## Finding a crystal with a given band gap among crystals of space group C2/m

The question is this. Which of 12 crystals of space group C2/m has a band gap of 4.676 eV, within 0.100 eV? The band gap is calculated for one candidate at a time, with PBE0@PBE in GPAW. A prior relaxation with PBEsol provided the crystal structures.

We already know the mean atomic mass of all candidates. It is listed below.

| candidate | mean atomic mass (u) |
|---|---|
| Ga4GeO8 | 37 |
| Ga4SiO8 | 33 |
| In2Ge2O7 | 44 |
| Ga4SnO8 | 40 |
| Na2MgGeO4 | 26 |
| Cs2PdPt2S4 | 99 |
| Mg3ZnSe4 | 57 |
| NbNO | 41 |
| LiNbO3 | 30 |
| AlInO3 | 38 |
| Mg2CdC3N6 | 23 |
| Y2Si2O7 | 31 |

For crystals of space group C2/m, earlier results indicate that the mean atomic mass and the band gap tend to move in opposite directions. This informs which candidate to try.

1. The first candidate is AlInO3. Its band gap comes out as 5.080 eV.
2. Too high. We move to a higher mean atomic mass and select NbNO, with 41 u. There the value is 3.662 eV.
3. The result lies below the target. We therefore turn to a crystal with a lower mean atomic mass: Ga4SnO8, at 40 u. Its value is 4.630 eV.

This is the crystal we were looking for.